I want to know at which biaxial strain in the (001) plane the mean nearest-neighbour distance of MnFe2Ni9 (Cmmm) comes to 2.450 Å, within 0.002 Å. To find out, I run PET-OMat-S calculations in UPET. The settings at which I am able to carry out runs are -1.5, -1, -0.5 and 0 %.

The first run, at 0 %, gives 2.486 Å. My result is too high at this point. Since stretching a crystal usually moves its atoms apart, the next setting should be −0.5 %. It gives 2.474 Å. If I draw a straight line through the last two results, it meets the target near −1.50 %. I run the closest available setting, −1.5 %, and obtain 2.450 Å. That meets the tolerance, and the search is complete.